The aim is to identify which of 11 crystals that contain copper has a transverse speed of sound of 2.57 km/s, within 0.08 km/s. The transverse speed of sound is calculated for one candidate at a time with SevenNet-l3i5 in SevenNet.

Earlier calculations provide the volume per atom for every candidate, as shown below.

| candidate | volume per atom (Å³) |
|---|---|
| CuAgSn3 (P3m1) | 23.4 |
| Y2InCu (P4/mmm) | 24.5 |
| Al6CoCu2Ag (P3m1) | 15.4 |
| CuBiO2 (P4mm) | 14.7 |
| CuAu2Sn3 (R-3c) | 22.4 |
| CuAg2PtSn2 (Immm) | 19.3 |
| CoNiCu (I4mm) | 11.1 |
| Ga2CuAgTe2SeS (P1) | 26.0 |
| Sc3AlCu2O8 (R-3m) | 11.5 |
| ScGaCu2O4 (P-3m1) | 12.2 |
| CoCu3 (Pmmm) | 11.6 |

In earlier results for crystals that contain copper, the volume per atom and the transverse speed of sound mostly move in opposite directions: a larger volume per atom goes with a lower transverse speed of sound. This trend is used in selecting the next candidate.

The search begins with Ga2CuAgTe2SeS, giving 1.77 km/s. Being below the target, the result points to a smaller volume per atom. For CuAg2PtSn2 (volume per atom 19.3 Å³), the calculation gave 1.05 km/s. Contrary to expectation, CuAg2PtSn2 gave a result further from the target, so the volume per atom cannot serve as the sole guide. Further candidates are considered. To bring the value up, the next pick had a smaller volume per atom. It was CoNiCu, whose volume per atom was 11.1 Å³, and the result was 2.96 km/s. Joining the last two results by a straight line, the target corresponds to a volume per atom of approximately 12.8 Å³. The calculation for ScGaCu2O4, the nearest remaining candidate at 12.2 Å³, gave 3.01 km/s. Against the expected trend, ScGaCu2O4 moved the value further from the target. Factors other than the volume per atom therefore play a part, and the search goes on. As the last result is too high, Al6CoCu2Ag, with a larger volume per atom (15.4 Å³), was calculated next and gave 2.63 km/s. This is within the tolerance of the target, so this crystal is the one sought, and the search was ended after five runs.